Which of 8 crystals of three elements has a density of 6.51 g/cm³, within 0.20 g/cm³? The density is calculated for one candidate at a time with PBEsol in the unnamed plane-wave code. Known values of mean atomic mass for the candidates:

```
candidate            mean atomic mass (u)
Sn2CN4 (Pm)                            44
NbVC (P3m1)                            52
TiTaMo (I4mm)                         108
Ta6Si2Ge (P-62m)                      135
Ta2Al3Rh (P6_3/mmc)                    91
ZrTi3Si4 (Pm)                          43
LaScP (I4/mmm)                         72
NbGeSb (P4/nmm)                        96
```

In earlier results for crystals of three elements, the density is mostly higher when the mean atomic mass is higher. This is used to choose the next candidate.

1. For Ta6Si2Ge, the first candidate, the density comes out as 13.80 g/cm³.
2. This is too high, so the next candidate has a lower mean atomic mass: NbVC, with 52 u. It gives 7.04 g/cm³.
3. Joining the last two results by a straight line, the target corresponds to a mean atomic mass near 45 u. Next is Sn2CN4, at 44 u, giving 5.76 g/cm³.

After three runs, no match was found. The results so far and the rule that guided the search place the wanted mean atomic mass between 44 u and 52 u, and no untried candidate falls in that range. The closest result was that of NbVC, at 7.04 g/cm³.